Question: which of 8 crystals that contain zinc has a minimum direct gap of 4.8 eV, within 0.1 eV? The minimum direct gap is calculated for one candidate at a time with MN12-SX in VASP 6.6.1. Before these calculations, each structure was relaxed with r2SCAN.

Candidates with their known mean atomic mass:

| candidate | mean atomic mass (u) |
|---|---|
| Zn2BeTeSe2 (P3m1) | 71 |
| TaZn2N3 (Cmc2_1) | 59 |
| Zn2PN3 (Cmc2_1) | 34 |
| Zn2CdTeSe2 (P3m1) | 88 |
| VZn2N3 (Cmc2_1) | 37 |
| Zn3HgS4 (P3m1) | 66 |
| MgZn2TeSe2 (P3m1) | 73 |
| ZnCd2SeS2 (Imm2) | 72 |

Among crystals that contain zinc, those with a higher mean atomic mass have mostly had a smaller minimum direct gap in earlier results. The choice follows this trend. First candidate: MgZn2TeSe2, with a minimum direct gap of 1.4 eV. A lower mean atomic mass should raise the result. Candidate Zn2PN3 (34 u) gives 4.8 eV. The target was 4.8 eV, and this crystal meets it. Search stopped after two runs.